We searched for the pressure that brings the mean nearest-neighbour distance of ScAlO3 (R3c) to 1.906 Å within 0.001 Å, calculating each setting with AM05 in Quantum ESPRESSO. The available runs are restricted to 0, 2, 4 and 6 GPa, and intermediate settings were not computed.

We started at 2 GPa, which gives 1.912 Å. It is known that pressure usually brings the atoms closer together. As the value so far is too high, the search turned to 6 GPa, where the result was 1.900 Å. From a straight line through the two latest points, the target should lie at about 4.0 GPa. The closest setting, 4 GPa, gives 1.906 Å. With this the target of 1.906 Å is met within the tolerance, and the search is complete.

For reference, the runs just described are summarised below in the order in which they were performed.

| pressure (GPa) | mean nearest-neighbour distance (Å) |
|---|---|
| 2 | 1.912 |
| 6 | 1.900 |
| 4 | 1.906 |